# A screen of sheets that contain hafnium by minimum direct gap

Our aim was to find a candidate among 14 sheets that contain hafnium with a minimum direct gap within 0.060 eV of 1.277 eV. The calculations were done one crystal at a time in SIESTA 5.4.2 with LDA.

We start from the mean nearest-neighbour distances of the candidates, which were calculated before:

```
candidate           form  mean nearest-neighbour distance (Å)
HfPtSe3S    single layer                               2.4843
Hf2SnS6     single layer                               2.4960
HfIN        single layer                               2.4157
Zr2HfSe6        2 layers                               2.6511
HfSnO3      single layer                               2.0786
Hf2BrN2Cl       3 layers                               2.3137
HfS2            4 layers                               2.5115
HfSe2           3 layers                               2.6400
HfSn2S6     single layer                               2.5470
ZrHfSe4     single layer                               2.6474
HfTiAs2Br2  single layer                               2.5588
HfS3            2 layers                               2.3333
ZrHfP2Cl2   single layer                               2.5268
HfPtTe2Se2  single layer                               2.5984
```

To pick candidates, we used a trend from earlier results for sheets that contain hafnium. There, a larger mean nearest-neighbour distance mostly comes with a smaller minimum direct gap. The first candidate is Hf2BrN2Cl, and its minimum direct gap comes out as 1.808 eV. The value is above the target, so we picked HfIN, which has a larger mean nearest-neighbour distance (2.4157 Å). Its result is 2.088 eV. For HfIN, the result moved away from the target, against the rule of thumb, so the mean nearest-neighbour distance is not all that counts. We carried on with the search. For HfTiAs2Br2, chosen for its larger mean nearest-neighbour distance of 2.5588 Å after a result that was too high, the calculation gives 1.219 eV. This crystal fits the target of 1.277 eV, and the search ends after three runs.